At what biaxial strain in the (001) plane does the density of Si3GeSn2N8 (Pm) reach 4.911 g/cm³, within 0.010 g/cm³? We answer this with calculations using PBEsol in VASP 6.6.1. Only the following settings are available for runs: -3, -2, -1 and 0 %.

We begin at −3 % and obtain 4.948 g/cm³. Because stretching a crystal usually lowers its density, a result that is too high points toward −1 %. Running at −1 %, we obtain 4.822 g/cm³. The linear estimate from the last two runs is about −2.4 %. The nearest setting we can use is −2 %, and it yields 4.884 g/cm³. Between −3 % and −2 %, which are adjacent settings, the result crosses the target of 4.911 g/cm³. Neither of them is within the tolerance, however. Of the two, −2 % comes closest with 4.884 g/cm³. Drawing a straight line between the two results, we would expect the target at about −2.4 %.